For Si7Sn (P3m1), the strain along [0001] under uniaxial stress giving a volume per atom of 23.47 Å³ within 0.02 Å³ is located with GFN1-xTB calculations in tblite 0.8.0. Results can be obtained at 0, +1.2, +2.4 and +3.6 % and at no intermediate or additional settings.

The first run, at 0 %, gives 23.05 Å³. It is known that stretching a crystal usually gives it more volume. With the current value too low, +2.4 % was therefore chosen next, and 23.32 Å³ was obtained. A linear estimate from the last two runs puts the target near +3.7 %. At +3.6 %, the closest setting available, 23.46 Å³ is obtained. This is within the tolerance, and the search ends.